For SnTe (rock salt), the lattice parameter a depends on pressure. The aim is a value of 6.335 Å, within 0.004 Å. The calculations are done with r2SCAN in GPAW. The settings at which a calculation may be performed are restricted to 0, 0.5, 1, 1.5 and 2 GPa.

The first result is 6.312 Å. It comes from the run at 1 GPa. So far the result was too low. It is known that pressure usually shortens the lattice parameters. That pointed to 0 GPa as the next setting. The run gave 6.358 Å.

The last two runs give a straight line. That line hits the target at roughly 0.50 GPa. So the next run is at 0.5 GPa. It yields 6.334 Å. The run at 0.5 GPa gives 6.334 Å. This meets the target of 6.335 Å. The search took three runs.